### The in-plane stress of Si3GeC2 (Cc) as a function of biaxial strain in the (001) plane

The question is which biaxial strain in the (001) plane gives Si3GeC2 (Cc) an in-plane stress of -11.8 GPa, within 1.0 GPa. Runs at several settings with r2SCAN in VASP answer it. For reference, the available settings are -2.4, -1.2, +1.2 and +2.4 %, and no others.

Starting at +1.2 %, the calculation gives 4.8 GPa.

The value so far is too high. Since more stretching needs more tensile stress, the next run moves to -2.4 %, which gives -11.2 GPa. With this, the target of -11.8 GPa is reached within the tolerance, and no further runs are needed.